The volume per atom of LiAgO (half-Heusler) depends on the pressure, and the task is to find the setting at which it equals 11.5 Å³ within 0.1 Å³. All calculations use SCAN in VASP. For this question, the available settings are 0, 5, 10 and 20 GPa. Runs at any setting in between cannot be made.

At 0 GPa, the first run gives a value of 12.6 Å³. Pressure lowers the volume per atom, as is known from physics. With the current value too high, this fixes the side on which the next setting lies, and 10 GPa was therefore run. Its result was 11.5 Å³. This result lies close enough to the target, so no further runs are needed.